The question is at which strain along [010] under uniaxial stress the minimum direct gap of ZrPtS4 (P2/m) reaches 0.682 eV, within 0.008 eV. I answer it with LDA calculations in FLEUR MaX-R8.1. I took the crystal structures from a previous relaxation with PBE+D3(BJ). My calculations are restricted to the settings -4.5, -3, -1.5 and 0 %, so I cannot evaluate any value in between.

The first run, at 0 %, gives 0.713 eV.
The first run, at the extreme end of the available settings, gave a result that was too high, so only the settings on one side of it remain. I continue with -1.5 %, which gives 0.687 eV.
This is within the tolerance, so I stop here.